The task is to determine at which pressure the minimum direct gap of Al2O3 (R-3c) comes to 8.97 eV within 0.05 eV. Each run is a PBE0@PBE calculation in GPAW. Before these calculations, the structures were relaxed with PBEsol, a different method. In this exercise the calculations can be carried out only at the settings 0, 5, 10, 15 and 20 GPa, so the answer must be chosen from among these values.

We begin at 0 GPa and obtain 8.69 eV. With the first setting taken from one end of the range, the value it gives is too low, and so the search can only continue in one direction. Moving on to 5 GPa, we obtain 8.95 eV. This falls within the tolerance, and with it the search ends after two runs in all.